Which of 13 crystals of three elements has a shear modulus of 21.4 GPa, within 1.0 GPa? Shear modulus is calculated for one candidate at a time with PBE+D3(BJ) in VASP.

The table lists the volume per atom of every candidate, taken from earlier calculations.

| candidate | structure | volume per atom (Å³) |
|---|---|---|
| Hf3Se2S4 | P3m1 | 22.41 |
| ZrPCl | P3m1 | 22.92 |
| Au2BrCl | I-4m2 | 26.27 |
| ZnSn5O6 | Pmm2 | 17.45 |
| HfTiCl8 | P2 | 26.17 |
| SrMgO2 | P4/mmm | 13.96 |
| HfTiS4 | P-3m1 | 19.85 |
| SnPb3I8 | P-3m1 | 41.41 |
| HgPbSe2 | R3m | 32.00 |
| Mg2BrCl3 | P3m1 | 23.07 |
| Ga2SeS | P6_3mc | 22.99 |
| GaInS2 | Pm | 23.66 |
| MgCdCl4 | P2/m | 23.64 |

Trend used for selection, valid for crystals of three elements: a larger volume per atom usually goes with a lower shear modulus, according to earlier results.

1. Hf3Se2S4 is calculated first. Result: 28.0 GPa.
2. Above target. A candidate with a larger volume per atom is taken: GaInS2, volume per atom = 23.66 Å³, giving 19.3 GPa.
3. This is too low, so a crystal with a smaller volume per atom is next: ZrPCl, with 22.92 Å³. It gives 21.5 GPa.

This is the crystal being searched for, and the search ends.